The question is which pressure brings the Fermi velocity of Ru (hcp) to 6.888 ×10⁵ m/s, within 0.020 ×10⁵ m/s. Calculations with PBEsol in VASP 6.6.1 answer it. Runs are possible only at 0, 4, 8, 12 and 16 GPa.

The search starts at 0 GPa. The result is 6.595 ×10⁵ m/s.

The first setting lay at the edge of the range. The resulting value was too low. The search could only continue in one direction. It continued with 8 GPa. The value there is 6.769 ×10⁵ m/s.

Fitting a straight line to the last two points puts the target at about 13.5 GPa. The run at 12 GPa, the nearest option, gives 6.853 ×10⁵ m/s.

Right direction, too small a step. The next setting is 16 GPa. It yields 6.934 ×10⁵ m/s.

The results for 12 GPa and 16 GPa straddle 6.888 ×10⁵ m/s. These settings are neighbours. Neither result is close enough. 12 GPa gives the nearest value, 6.853 ×10⁵ m/s. A straight line between the two results meets the target near 13.7 GPa.